The question addressed here is which biaxial strain in the (001) plane brings the volume per atom of TaReMo2P4 (Pmm2) to 14.466 Å³, to within 0.030 Å³, and it is answered by a series of PBE calculations with VASP 6.6.1. Within the present set of calculations, the setting can take only the values -2, -1, 0, +1 and +2 %, and values in between are not accessible.

Starting at 0 %, we obtain 14.787 Å³. As the current result is too high and stretching a crystal usually gives it more volume, the search continues on the side this indicates, with -2 %. That run gives 14.468 Å³. That is close enough to the target, so the search stops at this point, having taken two runs.